Which of 15 sheets that contain gallium has a band gap of 1.770 eV, within 0.060 eV? Candidates are calculated one at a time with PBE in the unnamed plane-wave code. For each candidate, the mean nearest-neighbour distance has been calculated before. These values are summarised in the table that follows.

```json
[
  {"candidate": "GaIn3Te2SeS", "mean nearest-neighbour distance (Å)": 2.6143},
  {"candidate": "Al4Ga2Se3S3", "mean nearest-neighbour distance (Å)": 2.3909},
  {"candidate": "Ga2TeSe", "mean nearest-neighbour distance (Å)": 2.5357},
  {"candidate": "Ga3InTe2SeS", "mean nearest-neighbour distance (Å)": 2.5335},
  {"candidate": "AlGa7Te2Se2S4", "mean nearest-neighbour distance (Å)": 2.4149},
  {"candidate": "GaInSe2", "mean nearest-neighbour distance (Å)": 2.5922},
  {"candidate": "GaInTe2", "mean nearest-neighbour distance (Å)": 2.7232},
  {"candidate": "GaBiTe2Se", "mean nearest-neighbour distance (Å)": 2.6369},
  {"candidate": "AlGaTe2", "mean nearest-neighbour distance (Å)": 2.6020},
  {"candidate": "Ga4TeSeS2", "mean nearest-neighbour distance (Å)": 2.4253},
  {"candidate": "Ga2TeS", "mean nearest-neighbour distance (Å)": 2.4983},
  {"candidate": "GaSnBiSe4", "mean nearest-neighbour distance (Å)": 2.8182},
  {"candidate": "GaInS2", "mean nearest-neighbour distance (Å)": 2.4604},
  {"candidate": "GaGeSbTe4", "mean nearest-neighbour distance (Å)": 2.8893},
  {"candidate": "Al7GaTe2Se2S4", "mean nearest-neighbour distance (Å)": 2.3947}
]
```

Among sheets that contain gallium, a larger mean nearest-neighbour distance mostly goes with a smaller band gap. This is known from earlier results. We use it to choose the next candidate. The first calculation, for Ga2TeSe, gives 1.225 eV. The result is below the target. A smaller mean nearest-neighbour distance is chosen next: Al4Ga2Se3S3, with 2.3909 Å, which gives 2.129 eV. From a straight line through the last two results, the target lies at a mean nearest-neighbour distance of about 2.4484 Å. The next candidate is GaInS2, with 2.4604 Å. Its result is 1.747 eV. This crystal meets the target within the tolerance. The search is complete.